Tuning the band gap of MgCl2 (R-3m) by pressure

The question addressed here is at which pressure the band gap of MgCl2 (R-3m) equals 5.205 eV to within 0.005 eV. Calculations with LDA in FLEUR are used to answer it. Geometries were taken from a prior relaxation with PBE+D3(BJ). The available runs are restricted to the settings 0, 1, 2 and 4 GPa.

The initial run is made at 2 GPa and gives 5.260 eV. The result lies above the target. To establish the direction, a second calculation is carried out at 0 GPa, which yields 5.192 eV. The target is bracketed by the runs at 0 GPa and 2 GPa. The next run, at 1 GPa, gives 5.215 eV. No setting meets the tolerance. The target of 5.205 eV lies between the results for the neighbouring settings 0 GPa and 1 GPa, but neither is close enough. The nearer of the two is 1 GPa, with 5.215 eV. Linear interpolation between the two results reaches the target at about 0.6 GPa.

The runs described above are listed below in the order in which they were performed.

| pressure (GPa) | band gap (eV) |
|---|---|
| 2 | 5.260 |
| 0 | 5.192 |
| 1 | 5.215 |